Which of 11 crystals that contain magnesium has a cohesive energy of 3.38 eV/atom, within 0.05 eV/atom? The cohesive energy is calculated for one candidate at a time with r2SCAN in VASP. Before these calculations, the crystal structures had been relaxed with HSE06. The candidates and their known mean atomic masses are as follows.

| candidate | structure | mean atomic mass (u) |
|---|---|---|
| MgS | zinc blende | 28 |
| MgS | wurtzite | 28 |
| MgZnO2 | P3m1 | 30 |
| MgCdS2 | P3m1 | 50 |
| MgTe | rock salt | 76 |
| MgGeN2 | R-3m | 31 |
| MgSe | rock salt | 52 |
| MgGeS3 | R-3 | 39 |
| SrMgO2 | P4/mmm | 36 |
| MgCdSe2 | P-4m2 | 74 |
| MgCdS2 | P-4m2 | 50 |

Previous work on crystals that contain magnesium shows that their mean atomic masses and cohesive energies mostly move in opposite directions, which guides the selection.

For MgS (wurtzite), calculated first, the result is 4.00 eV/atom.

This is too high, so a crystal with a higher mean atomic mass is next: MgCdS2 (P3m1), with 50 u. It gives 3.40 eV/atom.

This crystal is therefore the one sought, and the search ends after two runs.